Using SevenNet-l3i5 in SevenNet 0.13.0, we calculate the bulk modulus of 14 crystals of two elements one by one until we find a value within 8.0 GPa of 200.3 GPa.

Previous calculations provide the volume per atom for every candidate:

```
candidate    structure  volume per atom (Å³)
NbMo3            Fm-3m                  16.5
Co2Cu           I4/mmm                  11.4
Co3Cu2            C2/m                  11.0
SrS          rock salt                  27.9
Y6O              P-31m                  26.9
Zn3Co         P4_2/mnm                  15.5
Zn3Ru2          P4_132                  14.3
AlN           wurtzite                  10.6
NaO3            I4/mcm                  12.8
Ta6Nb             C2/m                  18.3
Li2La      cubic Laves                  26.2
CuO             P6_3mc                  11.7
Cr3Si            Fm-3m                  11.6
TmN          rock salt                  13.9
```

Among crystals of two elements, a larger volume per atom has mostly gone with a lower bulk modulus in earlier results, and this guides which candidate to try next. The first candidate is Co2Cu, and its bulk modulus comes out at 191.8 GPa. To bring the value up toward the target, we try a smaller volume per atom. AlN, at 10.6 Å³, gives 197.8 GPa. This is close enough to the target, and the search among the candidates ends here after two runs.